Which biaxial strain in the (001) plane puts the volume per atom of ZnAl2O4 (spinel) at 10.014 Å³, within 0.030 Å³? Calculations with PBE in VASP settle it. Runs are only available at -3, -1.5, 0, +1.5 and +3 %.

I started at 0 % and got 9.764 Å³. So far the result is too low. Because stretching a crystal usually gives it more volume, the setting moves to +1.5 %, which gives 9.900 Å³. The last two runs, joined by a straight line, put the target near +2.8 %. The closest available, +3 %, gives 10.032 Å³. So the answer is +3 %, giving 10.032 Å³ for a target of 10.014 Å³, found in three runs.

Every run above is in the table below, in the order it was made.

| strain (%) | volume per atom (Å³) |
|---|---|
| 0 | 9.764 |
| 1.5 | 9.900 |
| 3 | 10.032 |